At which biaxial strain in the (0001) plane does the mean nearest-neighbour distance of NiAgAsCl (R3m) reach 2.457 Å, within 0.001 Å? PET-OMat-S calculations in UPET answer this. Calculations are available only at the following settings: -0.8, 0, +0.8 and +1.6 %.

The search begins at 0 %, with a result of 2.449 Å. The result is too low, and because stretching a crystal usually moves its atoms apart, the next setting is +1.6 %. It yields 2.457 Å. With this value inside the tolerance, the search is complete after two runs.